Finding a match in electron affinity among films that contain iodine

The question is which of 14 films that contain iodine has an electron affinity of 3.29 eV, within 0.20 eV. I calculated the electron affinity with r2SCAN in VASP, one candidate at a time. Here is the band gap for each candidate, taken from earlier calculations:

| candidate | crystal structure | film | band gap (eV) |
|---|---|---|---|
| Rb2SiI5Br(100) | I4mm | 15.8 Å | 0.70 |
| InI(100) | Cmcm | 7.1 Å | 1.98 |
| NaI(110) | rock salt | 11.3 Å | 3.92 |
| Cs2TeI6(111) | Fm-3m | 6.7 Å | 1.96 |
| Li3ICl2(110) | I4/mmm | 5.5 Å | 5.92 |
| AuTeI(001) | P2_1/c | 14.3 Å | 1.13 |
| Ca3H2I4(100) | I4/mmm | 4.5 Å | 3.17 |
| CsI(001) | – | 12 Å, Cs at the surface | 4.53 |
| Rb2PtI6(111) | Fm-3m | 6.4 Å | 1.15 |
| KIO3(11-20) | R3m | 12.3 Å | 3.48 |
| CsI3(001) | Pnma | 15.1 Å | 2.17 |
| KI(001) | – | 8 Å, K at the surface | 4.46 |
| Cs2SnI6(111) | Fm-3m | 13.3 Å | 0.72 |
| CaI2(001) | Pnnm | 6.8 Å | 3.93 |

The earlier results for films that contain iodine point to a trend: a larger band gap mostly goes along with a smaller electron affinity. That's what guides the choice here.

NaI(110) comes first, at 1.92 eV.

That's too low, so next is a crystal with a smaller band gap: CsI3(001), at 2.17 eV. It gives 4.04 eV.

Going by a straight line through the last two results, the target sits at roughly 2.79 eV in band gap. Next is Ca3H2I4(100) (3.17 eV), the closest match left, at 3.34 eV.

This crystal fits 3.29 eV, which means the search is over after three runs.